## Searching over the biaxial strain in the (001) plane for a wanted in-plane stress of Al2Ga2InAs5 (Cm)

For Al2Ga2InAs5 (Cm), we want to find the biaxial strain in the (001) plane at which the in-plane stress comes to 1.0 GPa, within 0.2 GPa. We answer this with calculations using PBE in VASP. We cannot choose any setting we like here. The only ones we can run are -2, -1, +1 and +2 %.

The first run, at -2 %, gives -2.4 GPa.

The value so far is too low. We know that more stretching needs more tensile stress, so the next setting should lie on the side this points to. We try -1 %, which gives -1.2 GPa.

A linear estimate from the last two runs puts the target at about +0.8 %. The nearest setting we can use is +1 %, which gives 1.1 GPa.

We have reached 1.0 GPa within the tolerance, and the search ends here.